The question was which of 10 crystals that contain tungsten had a formation energy of -2.0269 eV/atom, within 0.0800 eV/atom. The formation energy was calculated with PBEsol in VASP, one candidate at a time.

The mean nearest-neighbour distance of each candidate was known from earlier calculations and is listed in the following table.

```
candidate   structure  mean nearest-neighbour distance (Å)
TaNb2WC2         P3m1                                2.156
Nb2W2As3P5         Cm                                2.469
NbW2Si3Ge3       I4mm                                2.651
ReW2O9          P-3m1                                1.886
NbAl10W          P312                                2.755
TiW4             C2/m                                2.706
Ru3W2          I4/mmm                                2.676
TaNb2WO8         Pmmm                                2.002
CaWPb2O6        Fm-3m                                2.150
Zr2HfW3N6         P-6                                2.058
```

Among crystals that contain tungsten, a larger mean nearest-neighbour distance had mostly gone with a higher formation energy in earlier results. The choice of candidates followed this trend.

1. The first candidate was Ru3W2, whose formation energy came out at 0.1511 eV/atom.
2. This was too high, so a crystal with a smaller mean nearest-neighbour distance was taken next: TaNb2WO8, whose mean nearest-neighbour distance was 2.002 Å. It gave -2.4675 eV/atom.
3. A straight line through the last two results put the target at a mean nearest-neighbour distance of about 2.115 Å. Of the candidates left, CaWPb2O6 came nearest, at 2.150 Å, and it gave -1.9897 eV/atom.

This crystal matched the target, and the search was complete after three runs.